The question: at which biaxial strain in the (001) plane does the minimum direct gap of TiO2 (Pbcn) reach 2.619 eV, within 0.004 eV? Calculations with PBEsol in VASP answer it. Runs are available only at -1.5, -1, -0.5 and 0 %.

We begin at 0 %. The result is 2.676 eV.

The search starts at the edge of the range of settings. That first value is already too high. So every remaining candidate lies on one side. Next comes −0.5 %. The result is 2.653 eV.

The direction was correct. The step was too short. At −1 %, further along, the value is 2.622 eV.

This falls within the tolerance. No further runs are needed.